## Which pressure gives ZrSiC2 (R3m) the wanted density

Using MACE-MPA-0+D3(BJ) in MACE, I searched for the pressure at which ZrSiC2 (R3m) has a density of 4.640 g/cm³, to within 0.010 g/cm³. The available runs cover 0, 2.5, 5 and 7.5 GPa and nothing in between.

The first run, at 0 GPa, gives 4.541 g/cm³. At this point the value was too low, and it is known that pressure raises the density. Following that, I tried 5 GPa, which gave 4.682 g/cm³. From a straight line through the last two runs I expect the target near 3.5 GPa, so I go to 2.5 GPa, the closest available. The result is 4.614 g/cm³. This search has no successful setting. Between the neighbouring settings 2.5 GPa and 5 GPa the result passes the target of 4.640 g/cm³, but neither run lands within the tolerance. I record 2.5 GPa, at 4.614 g/cm³, as the closest. A straight line between the two results crosses the target at about 3.5 GPa.

All runs described above are listed below in the order I made them.

```
pressure (GPa)  density (g/cm³)
0                         4.541
5                         4.682
2.5                       4.614
```